A target lattice parameter b of 6.192 Å, with a tolerance of 0.009 Å, is set for HfSi2GeO8 (Imm2). The required pressure is located by calculations with PBEsol in VASP 6.6.1. The available settings are limited to 0, 5, 10 and 20 GPa.

At 0 GPa, a value of 6.367 Å is obtained in the first run. Because pressure usually shortens the lattice parameters, and the value so far is too high, the search was moved to 10 GPa. A value of 6.267 Å was found. A straight-line estimate through the last two points gives about 17.5 GPa. The nearest available setting is 20 GPa, and it yields 6.186 Å. With this, 6.192 Å is reached within the tolerance, and no further setting is tried.